This entry determines, by calculations with PET-OMat-S in UPET 0.3.1, the biaxial strain in the (001) plane that brings the volume per atom of SrLi2Ga2 (I4/mmm) to 22.8 Å³ within 0.1 Å³. Calculations are available at the following settings only: 0, +1, +2 and +3 %.

At 0 %, the starting point, the result is 22.4 Å³. It is known that stretching a crystal usually gives it more volume. With the current value too low, the appropriate next setting is therefore +2 %, giving 23.0 Å³. A straight line through the last two runs reaches the target at about +1.3 %. The nearest available setting, +1 %, gives 22.7 Å³. The result meets the target within the tolerance, and the search stops here, after three runs.